### Locating a chosen formation energy within crystals of space group P2_1/m

I looked for a crystal among 12 crystals of space group P2_1/m with a formation energy of -0.51 eV/atom, within 0.04 eV/atom, calculating the formation energy for one candidate at a time with rev-vdW-DF2 in VASP 6.6.1. Earlier calculations provide the mean nearest-neighbour distance for each candidate, as listed in the following table.

| candidate | mean nearest-neighbour distance (Å) |
|---|---|
| Sn2SeS | 2.6997 |
| HfPtSe4 | 2.5772 |
| SnPb2O3 | 2.2649 |
| Pb3SO6 | 1.8791 |
| SnBiSbTe4 | 3.0739 |
| TiPtSe4 | 2.5350 |
| Pb3TeO6 | 2.0638 |
| WMoSe3S | 2.4759 |
| MoSe2 | 2.5478 |
| ZrPtSe4 | 2.5849 |
| Si4Sb3Br3 | 2.5042 |
| WMoTe3Se | 2.6400 |

Among crystals of space group P2_1/m, a larger mean nearest-neighbour distance has mostly gone with a higher formation energy in earlier results, and I chose candidates accordingly. Starting with ZrPtSe4, I obtain -0.84 eV/atom. The value is below the target. Moving to a larger mean nearest-neighbour distance, I calculated Sn2SeS, whose mean nearest-neighbour distance is 2.6997 Å, and found -0.53 eV/atom. That is within the tolerance of the target, and I stopped the search at this crystal.